At which share of Cu replaced by Zn does the lattice parameter a of AlGaCu2S4 (I-42m) reach 5.41 Å, within 0.01 Å? We answer this with HSE06 calculations in the unnamed plane-wave code. No setting other than 0, 6.25, 10 and 25 % can be sampled.

The search begins at 6.25 %, with a result of 5.30 Å. Too low, but a single point leaves the direction open, so a second run follows at 25 %. It yields 5.41 Å. This value falls inside the tolerance, which concludes the search.